**Screening films that contain tellurium for a given electron affinity**

My goal was to find, among 11 films that contain tellurium, one whose electron affinity comes to 3.20 eV within 0.04 eV. I ran PBE calculations in Quantum ESPRESSO 7.5 for one candidate at a time.

Earlier calculations give the band gap for each candidate, as follows:

```
candidate          crystal structure    film  band gap (eV)
Ge2SnTeSe2(11-20)               P3m1   4.2 Å          1.028
CdPbTeSe(11-20)                  R3m   8.7 Å          1.657
PbTe(001)                  rock salt  16.4 Å          0.886
Li2Te(110)              antifluorite  11.5 Å          2.608
Zn5TeSe2S2(100)                I-4m2   6.1 Å          1.463
Mg5Te2S3(100)                  I-4m2   4.3 Å          1.817
MgCdTe2(11-20)                  P3m1   9.3 Å          1.982
ZrGeTe4(110)                  Cmc2_1   7.7 Å          0.446
InAuTe2(11-20)                   R3m   4.6 Å          1.489
Ge2TeS(010)                       Cm   4.0 Å          1.057
ZnCdTe2(11-20)                  P3m1   9.0 Å          1.712
```

For films that contain tellurium, previous results suggest that a larger band gap tends to mean a smaller electron affinity, and I picked candidates accordingly. I started with InAuTe2(11-20), whose electron affinity came out at 3.84 eV. The result exceeded the target, and a candidate with a larger band gap was chosen, MgCdTe2(11-20) at 1.982 eV. This gave 3.66 eV. Too high. Next I took Li2Te(110), whose band gap is larger (2.608 eV), and got 2.49 eV. After three runs, I have to stop the search without a match. Going by the results so far and the rule I used to pick candidates, the crystal we want should have a band gap between 1.982 eV and 2.608 eV, but none of the candidates I haven't tried yet falls in that range. The closest I got was MgCdTe2(11-20)'s, at 3.66 eV.